Which of 11 crystals of three elements has a formation energy of -0.39 eV/atom, within 0.05 eV/atom? The formation energy is calculated with PBEsol in VASP, one candidate at a time.

The table gives the known mean atomic mass for every candidate.

```
candidate         structure  mean atomic mass (u)
GaSbSe3                  Cc                 85.68
LaFeS3     cubic perovskite                 58.19
TaNb3P4                Imm2                 72.95
LiBiO2             I4_1/amd                 61.98
TiAl2N3                Pmmn                 23.98
Cu5PtSn6               C2/m                102.09
In3IO4               P4/mmm                 66.92
MgFeO2                 R-3m                 28.04
Pb2TeS                 Pmmm                143.51
Co5RuW2                Amm2                 95.43
ZrHf3Si8                 Cm                 70.95
```

Earlier results for crystals of three elements show that those with a higher mean atomic mass mostly have a higher formation energy. This guides the choice here.

The first candidate is TaNb3P4. Its formation energy comes out at -1.07 eV/atom. That is too low, so a crystal with a higher mean atomic mass is next: Cu5PtSn6, at 102.09 u. It gives -0.16 eV/atom. The last two results, on a straight line, call for a mean atomic mass near 94.72 u. Co5RuW2 comes closest with 95.43 u and gives -0.10 eV/atom. The rule of thumb fails for Co5RuW2, whose result moved off target. Since mean atomic mass is not all that counts, more candidates follow. Since the value is too high, we move to a lower mean atomic mass. The candidate is GaSbSe3 (85.68 u), which gives -0.35 eV/atom. With this result the search is complete: this crystal meets -0.39 eV/atom.